I searched for the pressure at which the change in volume per atom of ZnGeN2 (Ima2) comes to -6.7 %, with a tolerance of 1.0 %, running PBEsol in Quantum ESPRESSO. I can only run the calculations at 5, 10, 15 and 20 GPa, so the answer has to come from one of those settings.

I started at 20 GPa and got -26.3 %. A run at one limit of the range gave a value that is too low. The search can only move inward from there. Next comes 15 GPa, with a result of -18.5 %. The change was in the right direction, just too small, so the next run was at 10 GPa, which gives -12.9 %. A linear estimate from the last two runs gives roughly 4.5 GPa, so the next run was at 5 GPa, the closest I can do, with -6.6 %. That is within the tolerance, so I stopped there.

Here are all the runs I just described, in the order I made them:

```
pressure (GPa)	change in volume (%)
20	-26.3
15	-18.5
10	-12.9
5	-6.6
```